We wanted to find the share of S replaced by Te at which Zn2SeS (P-4m2) had a lattice parameter c of 5.69 Å, give or take 0.02 Å. For that we ran Stillinger-Weber in LAMMPS. Only the settings 0, 33.3, 66.7 and 100 % are admissible for the calculations.

The first run, at 100 %, gave 5.95 Å. That first run, at the outermost setting, gave a value that was too high. Nothing lay past it, so we went the other way to 33.3 %, and the result was 5.69 Å. That was within the tolerance, so we stopped there.